In this example we search for a value of the biaxial strain in the (001) plane. At that value, the density of Ni2SiGe (Pmc2_1) should be 7.31 g/cm³, give or take 0.02 g/cm³. We use PBEsol in GPAW 26.7.0 for every run. Keep in mind that only a few settings are available. They are -2.4, -1.2, 0, +1.2 and +2.4 %.

The first run is at 0 %. It gives 7.24 g/cm³.
The current value is too low. Here the physics helps, since stretching a crystal usually lowers its density. The next setting is therefore -1.2 %. It gives 7.31 g/cm³.
This is within the tolerance. So the search stops here.